**Tuning the volume per atom of BaO (NiAs type) by biaxial strain in the (0001) plane**

Aim: to find the biaxial strain in the (0001) plane at which the volume per atom of BaO (NiAs type) reaches 20.80 Å³, within 0.03 Å³. Method: rigid-ion Morse calculations in LAMMPS. No setting other than -1, -0.5, 0, +0.5 and +1 % can be used in the runs.

First setting: 0 %. Result: 20.89 Å³. The current result is too high. It is known that stretching a crystal usually gives it more volume, so the search moves to -1 %, where the value is 20.58 Å³. Drawing a straight line through the two latest results puts the target near -0.29 %, so the next run is at -0.5 %. It gives 20.73 Å³. The search ends without a match. Settings -0.5 % and 0 % are adjacent, and their results bracket the target of 20.80 Å³, yet both fall outside the tolerance. The closest is -0.5 %, giving 20.73 Å³. Linear interpolation between them places the target at about -0.28 %.